In this example we have 14 crystals that contain calcium and want to find one whose elastic constant C44 is 43 GPa, within 3 GPa. The elastic constant C44 is calculated for one candidate at a time, using MACE-MPA-0 in MACE. The formation energy of each candidate is already known from earlier calculations, and the table below lists it.

| candidate | formation energy (eV/atom) |
|---|---|
| Ca4ZnO5 (I4/mmm) | -2.732 |
| CaCu2PbSe4 (P4/mmm) | -0.560 |
| CaTiSO2 (P3m1) | -2.583 |
| CaSnSe2 (R-3m) | -1.191 |
| SrCaSb (I4/mmm) | -0.916 |
| SrCaNb2O6 (P4/mmm) | -2.859 |
| CaZn3O4 (P3m1) | -1.850 |
| Ca2Li2Mg2O5 (P-3m1) | -2.627 |
| CaMgPt3O8 (R3m) | -1.425 |
| Ca2LaIrO6 (R-3) | -2.445 |
| CaZn2SbAs (P3m1) | -0.540 |
| BaCaNb2O6 (Fm-3m) | -2.846 |
| Ca5S4O (I4/mmm) | -2.243 |
| CaCu2GeSe4 (I-4) | -0.585 |

A helpful pattern comes from earlier results for crystals that contain calcium: when the formation energy is higher, the elastic constant C44 is mostly lower. We use this to decide where to look.

The first candidate is CaTiSO2, and the calculation gives an elastic constant C44 of 75 GPa. This is too high, so we next try a crystal with a higher formation energy: CaMgPt3O8, whose formation energy is -1.425 eV/atom. It gives 22 GPa. Estimate by straight line: formation energy ≈ -1.884 eV/atom. Next CaZn3O4 (-1.850 eV/atom): 12 GPa. Contrary to the rule, CaZn3O4 takes us further from the target. Clearly the formation energy alone does not decide the outcome, so we carry on. Since the result is too low, the next candidate should have a lower formation energy. Ca2LaIrO6, at -2.445 eV/atom, gives 44 GPa. So this is the crystal we were looking for, with a result close enough to 43 GPa. The search took four runs.